The question addressed here is the biaxial strain in the (001) plane needed for the density of HfTiN2 (P4/mmm) to reach 9.868 g/cm³ within 0.040 g/cm³. It is answered by PBEsol calculations run in VASP. Calculations are available only at -1.5, 0, +1.5 and +3 %.

The search starts at 0 %, where the result is 10.106 g/cm³. It is known that stretching a crystal usually lowers its density. Given a result that is too high, the search continued with +1.5 %, which gave 9.875 g/cm³. This satisfies the tolerance around the target 9.868 g/cm³, and the search concludes after two runs.